Finding the biaxial strain in the (0001) plane that gives LiMg2Mn3O8 (R3m) a chosen mean nearest-neighbour distance

At which biaxial strain in the (0001) plane does the mean nearest-neighbour distance of LiMg2Mn3O8 (R3m) reach 1.901 Å, within 0.001 Å? This section answers the question with PBEsol calculations in VASP. You may choose only among -3.6, -2.4, -1.2 and 0 %, since no other settings can be run.

A first calculation at 0 % yields 1.920 Å. At this point the value is too high. It is known that stretching a crystal usually moves its atoms apart, so the search moves to -2.4 %. The result there is 1.901 Å. Since this is close enough to 1.901 Å, the search is complete.